### Screening films that contain nitrogen for a target ionisation energy

We look among 12 films that contain nitrogen for one with an ionisation energy of 5.8 eV, within 0.1 eV. The ionisation energy is calculated for one candidate at a time, with PBE in VASP. The crystal structures were relaxed with PBEsol beforehand.

Known values of band gap from earlier calculations:

```
candidate,crystal structure,film,band gap (eV)
SiGeN2O(001),P2_1,19.2 Å,2.820
SrZnNF(100),P4/nmm,3.7 Å,0.881
Si2CN4(010),P2_1/m,5.5 Å,2.384
Y4InN5(010),Immm,9.7 Å,0.805
InAlN2(11-20),R3m,9.9 Å,0.936
GaAlN2(010),Pmc2_1,16.3 Å,2.351
LiMgN(001),Pnma,10.0 Å,0.421
ScGaN2(11-20),R3m,5.0 Å,1.192
Si15Sb2N18(0001),–,"7 Å, Sb at the surface",1.504
Ge2PNO(010),Cc,12.4 Å,1.330
B2PN(11-20),P3m1,7.2 Å,0.975
Sc2Al5Ga3N10(11-20),–,"8 Å, Sc at the surface",2.279
```

For films that contain nitrogen, band gap and ionisation energy mostly rise together in earlier results. A larger band gap therefore suggests a higher ionisation energy. For SrZnNF(100), the first candidate, the ionisation energy is 3.0 eV. Since the value is too low, we try SiGeN2O(001). Its band gap of 2.820 eV is larger. The result is 6.5 eV. A straight line through the last two results puts the target at a band gap of about 2.432 eV. Of the remaining candidates, Si2CN4(010) comes nearest, at 2.384 eV. It gives 6.0 eV. A straight line gives about 2.210 eV for the band gap. Among the remaining crystals, Sc2Al5Ga3N10(11-20) (2.279 eV) is nearest. The result is 4.3 eV. Since this is too low, a crystal with a larger band gap is taken next: GaAlN2(010), with a band gap of 2.351 eV, which gives 5.8 eV. It meets the target within the tolerance. The search ends after five runs.